Calculations with PET-OMAD-S in UPET are used to identify which of 15 crystals that contain bromine reaches a Young's modulus of 30 GPa, within 2 GPa, by taking the candidates one at a time. The volume per atom of every candidate is already known from earlier calculations, as the following table shows.

| candidate | structure | volume per atom (Å³) |
|---|---|---|
| Mg2PbPBr3 | P4/mmm | 26.02 |
| K3AgBr4 | Pm-3m | 31.26 |
| NaBr | rock salt | 26.11 |
| Cs2Cu2Br3Cl3 | Fmm2 | 27.63 |
| Cs2CuAsBr6 | P4/mmm | 29.73 |
| CuAg3Br4 | Pm-3m | 21.86 |
| SrHBr | P4/nmm | 20.81 |
| Li4IBr3 | Pm-3m | 21.45 |
| K2PtBr4 | P4/mmm | 33.10 |
| Rb3AgBr4 | Pm-3m | 35.35 |
| Rb2IBr | P4/mmm | 44.65 |
| Na4I3Br | Pm-3m | 31.34 |
| Na3AgBr4 | Pm-3m | 24.90 |
| K2IBr | P4/mmm | 39.34 |
| Pt2BrN | P-4m2 | 16.23 |

For crystals that contain bromine, earlier results suggest that the volume per atom and the Young's modulus tend to move in opposite directions: a larger volume per atom mostly comes with a lower Young's modulus. This guides the choice of candidates.

Taking Na3AgBr4 first, we obtain 34 GPa. Because the last value is too high, the next candidate should have a larger volume per atom. NaBr, at 26.11 Å³, is chosen and yields 31 GPa. This is within the tolerance around the target of 30 GPa, so the crystal sought has been found.